At which biaxial strain in the (0001) plane does the mean nearest-neighbour distance of Sn2SeS3 (R-3m) come to 2.597 Å, within 0.001 Å? Calculations with r2SCAN, run in the unnamed plane-wave code, are used to settle this. No runs can be made between the listed settings, which are -2.4, -1.2, 0, +1.2 and +2.4 %.

The first run, at +2.4 %, gives 2.613 Å.

The value obtained so far is too high. Because stretching a crystal usually moves its atoms apart, the search moves to 0 %, which gives 2.604 Å.

The linear estimate from the last two runs is about −1.9 %. Taking the nearest available setting, −2.4 %, the calculation gives 2.588 Å.

Drawing a straight line through the two most recent results puts the target near −1.1 %, so the next run uses the closest available setting, −1.2 %, and obtains 2.597 Å.

Since the result falls inside the tolerance, the search is complete after four runs.